**Search over strain along [1-100] under uniaxial stress for a target volume per atom of Cs2MnNiI6 (P-3m1)**

Wanted is the strain along [1-100] under uniaxial stress at which the volume per atom of Cs2MnNiI6 (P-3m1) comes to 40.55 Å³, give or take 0.03 Å³. The answer comes from calculations with PET-OMat-S in UPET 0.3.1. The available settings are limited to -3.6, -2.4, -1.2 and 0 %.

A first calculation at 0 % yields 41.02 Å³.

So far the value is too high. It is known that stretching a crystal usually gives it more volume. This points to -2.4 % as the next setting. The result is 40.56 Å³.

This matches the target of 40.55 Å³ within the tolerance. The search stops here.